For Ca3AsN (Pnma), the share of As replaced by P was sought at which the formation energy equals -1.0608 eV/atom to within 0.0020 eV/atom, using CP2K with PBE. No settings other than 0, 25, 50, 75 and 100 % are accessible in the calculations.

An initial calculation at 50 % resulted in -1.0678 eV/atom. The value falls short of the target, and with a single point the direction of change is unknown. A second calculation at 25 % gave -1.0769 eV/atom. A linear estimate from the last two results places the target near 69 %. The closest available setting is 75 %, which gave -1.0596 eV/atom. This lies within the tolerance, and the search was completed.